## Which biaxial strain in the (010) plane gives Sr2HfTiO6 (Amm2) the volume per atom we want?

We want to know at which biaxial strain in the (010) plane the volume per atom of Sr2HfTiO6 (Amm2) comes to 12.79 Å³, allowing 0.02 Å³ either way. PBEsol calculations in VASP will tell us. The available runs cover -2.4, -1.6, -0.8 and 0 %, and no other settings.

The first run, at −2.4 %, gives 12.53 Å³. At this point the result is too low, and stretching a crystal usually gives it more volume. The search therefore continues with −1.6 %, which yields 12.67 Å³. A linear estimate based on the last two runs points to about −0.91 %. We take the nearest available setting, −0.8 %, which gives 12.80 Å³. This is within the tolerance, so the search ends here.